At what biaxial strain in the (001) plane does KNbO3 (P4mm) reach an electronic permittivity of 6.020, to within 0.020? To find out, we run PBE calculations in Quantum ESPRESSO at several settings. Before these calculations, the crystal structures had been relaxed with LDA. The set of settings that can be run is fixed to 0, +0.75, +1.5 and +2.25 %.

The first run, at 0 %, gives 5.874.

With the first run at the end of the range already too low, every remaining candidate lies on one side. The workflow picks +0.75 % and obtains 6.022.

This meets the target within the tolerance. The search took two runs in total.